For BaSi2 (P4_332), we search for the share of Ba replaced by Sr that brings the volume per atom to 23.2 Å³ within 0.1 Å³. Each run is a PET-MAD-S 1.6 calculation in UPET 0.3.1. Only the settings 0, 25, 50, 75 and 100 % can be computed, and the search is restricted to these values.

A first run at 25 % yields 24.8 Å³. The result lies above the target, but a single run says nothing about the direction. A second run at 75 % gives 23.8 Å³. The result moved toward the target without reaching it. Going further, to 100 %, gives 23.2 Å³. The result lies within the tolerance, which completes the search after three runs.